Among 9 crystals of space group P4/mmm that contain platinum, I looked for one with a c-axis product of resistivity and mean free path of 11.946 ×10⁻¹⁶ Ω m², give or take 0.400 ×10⁻¹⁶ Ω m². Each candidate was calculated separately with PBE in VASP. Here is the Fermi velocity for each candidate, taken from earlier calculations:

| candidate | mean Fermi velocity (×10⁵ m/s) |
|---|---|
| MnPt | 6.0 |
| FePt | 5.0 |
| Ni2PdPt | 2.6 |
| Fe2PdPt | 4.6 |
| Co2NiPt | 3.2 |
| Co2PdPt | 3.1 |
| AgPt | 5.6 |
| AlCuPt2 | 5.9 |
| NiAgPt2 | 3.6 |

Among crystals of space group P4/mmm that contain platinum, the earlier data show Fermi velocity and c-axis product of resistivity and mean free path mostly rising together: a higher Fermi velocity usually means a larger c-axis product of resistivity and mean free path. The choice of candidates follows that.

I started with Ni2PdPt, which gives 6.684 ×10⁻¹⁶ Ω m². Since the result is below the target, I picked a crystal with a higher Fermi velocity, Fe2PdPt with 4.6 ×10⁵ m/s, and got 12.012 ×10⁻¹⁶ Ω m². So the answer is Fe2PdPt, with 12.012 ×10⁻¹⁶ Ω m² (11.946 ×10⁻¹⁶ Ω m² wanted), found after two runs.